The aim is to find the pressure that brings the change in volume per atom of Si3Ge (Pmm2) to -2.49 % with a tolerance of 0.20 %. Calculations are carried out at the Tersoff level in LAMMPS 22 Jul 2025. No settings other than 1, 2, 3 and 4 GPa were included in the calculations.

The search begins at 4 GPa, where the value is -3.92 %. The starting setting lay at the end of the available range and produced a value that was too low. Only settings on one side are thus admissible, and 3 GPa, tested next, gives -3.01 %. The last two runs, joined by a straight line, indicate a setting of about 2.4 GPa. The nearest available choice is 2 GPa, returning -2.06 %. The search terminates without success. The settings 2 GPa and 3 GPa, which are neighbours in the available range, bracket -2.49 % without either meeting the tolerance. Of these, 2 GPa comes closest, with -2.06 %, and linear interpolation suggests approximately 2.5 GPa.